**Finding a crystal with a given band gap among crystals of space group R3**

The task is to find, among 9 crystals of space group R3, one with a band gap of 4.9 eV to within 0.1 eV. I run G0W0@PBEsol in VASP for one candidate after another. For the structures, I used the result of a relaxation with PBEsol done before these runs.

For every candidate, the mean atomic mass is known in advance and given below.

| candidate | mean atomic mass (u) |
|---|---|
| LaAl2GaO6 | 35.86 |
| ScGa2InO6 | 39.52 |
| Sc2AlGaO6 | 28.26 |
| ScAl3O6 | 22.19 |
| AlGaO3 | 28.94 |
| ScGaIn2O6 | 44.03 |
| Mg2ZrTiO6 | 28.37 |
| AlIn3O6 | 46.74 |
| YAl2GaO6 | 30.86 |

The choice follows what earlier results show for crystals of space group R3, namely that the band gap tends to fall as the mean atomic mass rises.

The first candidate is ScGaIn2O6, with a band gap of 3.8 eV. Too low, so I move to a lower mean atomic mass and pick LaAl2GaO6 (35.86 u). The result is 5.9 eV. The straight line through the last two results crosses the target at a mean atomic mass near 39.75 u. The nearest candidate still open is ScGa2InO6, with 39.52 u, and its result is 4.4 eV. After three runs, I stopped the search at this point. The results so far and the rule guiding the search place the wanted crystal at a mean atomic mass between 35.86 u and 39.52 u, yet none of the candidates I have not tried falls in that interval. The closest result was that of ScGa2InO6, at 4.4 eV.